# Net spin moment per atom as a criterion for choosing among crystals that contain iron

For 10 crystals that contain iron, the net spin moment per atom is not yet known. The crystal that reaches 1.0 μB, within 0.1 μB, is located by calculating the candidates successively with LDA in GPAW. Before these calculations, the structures were relaxed with a different method, r2SCAN.

For each of the candidates, the density of states near the Fermi level is already known from previous calculations and is shown below.

| candidate | DOS within 0.2 eV of the Fermi level (states/eV per atom) |
|---|---|
| LaFeO3 (cubic perovskite) | 0.52 |
| Mn5FeGe2 (Amm2) | 1.29 |
| Mn5FeSn2 (Amm2) | 1.12 |
| Ba2TaFeO6 (P4/mmm) | 0.25 |
| FeNiPt2 (P3m1) | 1.00 |
| FeNi3 (Cu3Au type) | 0.78 |
| Fe3Pt (Cu3Au type) | 1.24 |
| Ba2NbFeO6 (P4/mmm) | 0.27 |
| RbFeCl3 (P6_3/mmc) | 1.17 |
| FePd3 (Cu3Au type) | 1.02 |

Earlier results for crystals that contain iron show that those with a higher density of states near the Fermi level mostly have a larger net spin moment per atom. This guides the choice of candidates.

The first calculation concerns Ba2TaFeO6, and the result is 0.4 μB.

Being too low, this result points to a crystal with a higher density of states near the Fermi level. The choice falls on LaFeO3 (0.52 states/eV per atom), which yields 0.6 μB.

A straight line through the last two results places the target at a density of states near the Fermi level of about 1.06 states/eV per atom. Of the remaining candidates, FePd3 comes nearest (1.02 states/eV per atom), and it gives 1.0 μB.

Its value lies within the tolerance, and this crystal is accordingly the one that was sought. The search required three runs.